The share of Te replaced by S is varied for Ge3Sn2Te3Se2 (Cm). The aim is a volume per atom of 22.4 Å³, with a tolerance of 0.2 Å³. GPAW 26.7.0 computes each run with PBEsol. The search is limited to the settings 0, 33.3, 66.7 and 100 %.

The search begins at 33.3 %. This gives 25.2 Å³. This is too high. One run does not show which way to go. A second run at 100 % gives 22.5 Å³. This matches the target of 22.4 Å³ within the tolerance. The search ends after two runs.